The workflow varies the pressure for PdTe2 (CdI2 type). It stops when the calculated Fermi velocity is within 0.1 ×10⁵ m/s of 7.3 ×10⁵ m/s. All runs use r2SCAN in VASP. Calculations are restricted to the settings 0, 2, 4, 6 and 8 GPa.

A first calculation is made at 0 GPa. It returns 6.5 ×10⁵ m/s. With 2 GPa, the second run gives 6.9 ×10⁵ m/s. It is chosen because the first run, made at the end of the range, gave a value that is too low. Only one side of the range was left to search. Fitting a straight line to the last two runs gives an estimate of 4.0 GPa. The run is made at 4 GPa, the nearest available setting. The result is 7.1 ×10⁵ m/s. A straight line through the last two runs reaches the target at about 6.0 GPa. The nearest available setting is 6 GPa. The run at 6 GPa gives 7.3 ×10⁵ m/s. This meets the tolerance. The workflow ends the search.